The pressure is varied for RbPbI2Br (Pmmm). The aim is a lattice parameter b of 5.35 Å, with a tolerance of 0.02 Å. GPAW computes each run with LDA. Only the following settings can be computed: 0, 2, 4 and 8 GPa.

The search begins at 0 GPa. This gives 5.67 Å.
The value so far is too high. We know that pressure usually shortens the lattice parameters. The next setting is therefore 2 GPa. It gives 5.56 Å.
From the last two runs, a straight line gives about 5.8 GPa. We take 4 GPa, the nearest setting. It returns 5.47 Å.
A straight line through the last two runs reaches the target at about 6.7 GPa. The nearest available setting is 8 GPa. It gives 5.35 Å.
The result is close enough to 5.35 Å. No further run is needed.